Task: find the biaxial strain in the (11-20) plane at which the volume per atom of InGaZnO4 (R3m) reaches 11.59 Å³, within 0.02 Å³. Calculations with PBEsol in VASP answer this. The available settings are -3, -2, -1 and 0 %, and nothing in between can be run.

Run one: 0 %, giving 11.71 Å³. The value so far is too high. Since stretching a crystal usually gives it more volume, the next setting is -1 %. It gives 11.60 Å³. That is within the tolerance of the target, so the search ends.